This section looks for the biaxial strain in the (001) plane that gives Na2MgZnAs2 (P-4m2) an in-plane stress of 1.691 GPa, allowing a tolerance of 0.200 GPa. The calculations were carried out with PBEsol in VASP 6.6.1. Because the available runs cover just -2, -1, +1 and +2 %, the question can only be answered to the resolution of these settings.

At +1 %, the first calculation gives 0.842 GPa.

It is known that more stretching needs more tensile stress. As the result up to this point was too low, this pointed towards +2 %, which gave 1.597 GPa. This is within the tolerance, so the search ended here.